Task: among 9 crystals of three elements, identify one whose band gap is 2.9 eV to within 0.2 eV. The band gap is obtained with HSE06@PBE calculations in GPAW 26.7.0, one crystal at a time. The geometries used here come from relaxations with LDA. The table gives the known mean atomic mass of each candidate.

| candidate | structure | mean atomic mass (u) |
|---|---|---|
| MgSn2Br6 | P-31m | 82.3 |
| AlInO3 | R3c | 38.0 |
| InAlN2 | Pmc2_1 | 42.5 |
| Si3SnO8 | P3m1 | 27.6 |
| LaTaO4 | P-4m2 | 64.0 |
| LiAlO2 | R-3m | 16.5 |
| ZrSiO4 | P-4m2 | 30.6 |
| ZrSiO4 | Amm2 | 30.6 |
| Sr3Te2O9 | R-3c | 47.3 |

Earlier results suggest that, for crystals of three elements, a higher mean atomic mass usually comes with a smaller band gap, so we choose accordingly.

1. We begin with ZrSiO4 (Amm2), which gives 6.5 eV.
2. Above target, so the next candidate has a higher mean atomic mass. This is LaTaO4, at 64.0 u, giving 3.9 eV.
3. From the last two results, a straight line places the target at about 76.8 u in mean atomic mass. We take MgSn2Br6 (82.3 u) and obtain 2.3 eV.

Conclusion: the search, which took three runs, did not turn up a suitable crystal. By the guiding rule and the values obtained, the mean atomic mass ought to lie between 64.0 u and 82.3 u. No untried candidate is in that range. The result nearest to it came from MgSn2Br6, at 2.3 eV.